What we want is the biaxial strain in the (0001) plane at which BaMnO3 (R3m) has a density of 5.56 g/cm³, give or take 0.02 g/cm³. To find it, we run PET-OMat-S calculations in UPET. Here the choice is fixed in advance: a run is possible at 0, +1.5, +3 and +4.5 % and at no other setting.

We start at 0 % and get 5.84 g/cm³.

With the value too high, and given that stretching a crystal usually lowers its density, the next setting to try is +3 %. It gives 5.56 g/cm³. Here the result is inside the tolerance, and the search is done after two runs.